At which biaxial strain in the (0001) plane does the density of VAl (WC type) come to 4.483 g/cm³, within 0.008 g/cm³? We answer this with MACE-MPA-0 calculations in MACE 0.3.16. We can only run the calculation at -0.75, 0, +0.75 and +1.5 %.

We start at +1.5 %, which gives 4.327 g/cm³. With the value too low at this point, the physics helps: stretching a crystal usually lowers its density. Following that, the next setting is +0.75 %, which gave 4.375 g/cm³. From a straight line through the two latest points, the target should lie near -0.94 %. At -0.75 %, the nearest available setting, we get 4.478 g/cm³. That falls within the tolerance, which finishes the search after three runs.